Which of 12 crystals that contain zinc has a maximum zone-centre phonon frequency without LO shift of 205 cm⁻¹, to within 10 cm⁻¹? To answer this, candidates are calculated one after another with MACE-MPA-0, using MACE. Earlier calculations provide the bulk modulus for every candidate, as set out in the following table.

| candidate | structure | bulk modulus (GPa) |
|---|---|---|
| Sc4ZnCdO8 | F-43m | 143.9 |
| MgSc4ZnO8 | F-43m | 148.9 |
| Zn2SeO | P-4m2 | 80.3 |
| Li2ZnGeO4 | C2/m | 108.7 |
| ZnCdNiO3 | Imm2 | 104.8 |
| Zn2NiTe3 | Imm2 | 47.2 |
| Mg2ZnHgO4 | P4/mmm | 135.9 |
| MgZnCdSe3 | P3m1 | 63.7 |
| Mg3MnZn2O6 | P3m1 | 122.4 |
| Zn6CuO7 | R3m | 126.8 |
| ZnAl3GaCdO8 | R3m | 168.6 |
| Zn3CuO4 | Pm | 124.7 |

Within crystals that contain zinc, earlier results suggest that the maximum zone-centre phonon frequency without LO shift is mostly higher where the bulk modulus is higher. The candidates are chosen with this in mind.

The first candidate is MgZnCdSe3, whose maximum zone-centre phonon frequency without LO shift comes out as 256 cm⁻¹.

Since the value exceeds the target, the next candidate was chosen with a lower bulk modulus. This is Zn2NiTe3, at 47.2 GPa, and the result was 207 cm⁻¹.

The result matches the target of 205 cm⁻¹, so this is the crystal that was looked for.